A search of crystals that contain mercury for a specified transverse speed of sound

We sought, among 13 crystals that contain mercury, a crystal with a transverse speed of sound of 1.669 km/s to within 0.020 km/s. Candidates were calculated one after another with PBE using VASP. The following table gives the mean nearest-neighbour distance of the candidates, taken from earlier calculations.

```
candidate,mean nearest-neighbour distance (Å)
Rb2CdHgF6 (Fm-3m),2.4483
MgZnCdHgSe4 (Pm),2.5650
CdHgS2 (P3m1),2.5798
CdHgTeS (Pmm2),2.7008
MgHgSe2 (P-4m2),2.6278
Mg5HgTe4Se2 (P3m1),2.7115
CdHgS2 (R3m),2.5789
NaCuHg (P-6m2),2.8513
MgHgTeSe (Pmm2),2.6998
Hg2SnF6 (P-31m),2.3668
MgHgTe2 (P6_3mc),2.8375
Hg4TeSe2S (P3m1),2.6938
HgSb4 (P2_1/c),2.8399
```

Among crystals that contain mercury, a larger mean nearest-neighbour distance has mostly been found together with a lower transverse speed of sound in earlier results, and the selection of candidates was guided accordingly.

The first candidate, HgSb4, gives a transverse speed of sound of 1.147 km/s.

To raise the result, we selected a crystal with a smaller mean nearest-neighbour distance: Rb2CdHgF6, at 2.4483 Å. Its calculation yields 1.808 km/s.

Linear estimation from the two most recent results points to a mean nearest-neighbour distance of about 2.5306 Å. Among the remaining crystals, MgZnCdHgSe4, with 2.5650 Å, is closest and gave 1.784 km/s.

To lower the result, we selected a crystal with a larger mean nearest-neighbour distance: MgHgSe2, at 2.6278 Å. Its calculation yields 1.637 km/s.

Fitting a straight line to the last two points, the target corresponds to a mean nearest-neighbour distance near 2.6141 Å. CdHgS2 (P3m1), at 2.5798 Å, is the nearest candidate left and yields 1.662 km/s.

As this value matches the target within the tolerance, the search ends with this crystal, after five runs in total.